The mean nearest-neighbour distance of CaClF (P4/nmm) depends on the pressure. Which pressure gives 2.5010 Å, within 0.0040 Å? PBEsol calculations in Quantum ESPRESSO are used to find out. Runs are available only at 0, 2, 4 and 6 GPa.

The search starts at 0 GPa. The result is 2.5314 Å. So far the value is too high. The search moves to 2 GPa because pressure usually brings the atoms closer together. Result: 2.5118 Å. A straight line through the last two runs reaches the target at about 3.1 GPa. The nearest setting available is 4 GPa. It gives 2.4935 Å. No available setting hits 2.5010 Å. Between 2 GPa and 4 GPa the result crosses the target, but both ends fall outside the tolerance. Nearest: 4 GPa, 2.4935 Å. Straight-line estimate: about 3.2 GPa.